**Searching among crystals that contain potassium for a chosen minimum direct gap**

Among 11 crystals that contain potassium, I looked for one with a minimum direct gap of 4.298 eV within 0.100 eV, calculating the minimum direct gap with PBEsol+D3 in SIESTA for one candidate at a time. I took the crystal structures from earlier relaxations performed with r2SCAN. I list below the mean atomic mass of each candidate, which is known in advance.

<table>
<tr><th>candidate</th><th>structure</th><th>mean atomic mass (u)</th></tr>
<tr><td>K2CaC2O6</td><td>R-3m</td><td>21.66</td></tr>
<tr><td>K2SnBr6</td><td>Fm-3m</td><td>75.15</td></tr>
<tr><td>KBrO3</td><td>R3m</td><td>33.40</td></tr>
<tr><td>RbKNaInCl6</td><td>F-43m</td><td>47.51</td></tr>
<tr><td>K2SnCl6</td><td>Fm-3m</td><td>45.51</td></tr>
<tr><td>K2TeBr6</td><td>Fm-3m</td><td>76.14</td></tr>
<tr><td>K2SeBr6</td><td>Fm-3m</td><td>70.73</td></tr>
<tr><td>KH2N</td><td>P4_2/ncm</td><td>13.78</td></tr>
<tr><td>KSbO3</td><td>R-3</td><td>41.77</td></tr>
<tr><td>RbKInAgCl6</td><td>F-43m</td><td>56.00</td></tr>
<tr><td>RbKLiInCl6</td><td>F-43m</td><td>45.90</td></tr>
</table>

The choice of candidates was guided by earlier results for crystals that contain potassium, in which a higher mean atomic mass was mostly accompanied by a smaller minimum direct gap. I began with RbKNaInCl6 and found a minimum direct gap of 2.981 eV. This is too low, so I turned to a crystal with a lower mean atomic mass: K2CaC2O6, whose mean atomic mass is 21.66 u. It gave 4.363 eV. This agrees with 4.298 eV within the tolerance, so no further candidates needed to be examined.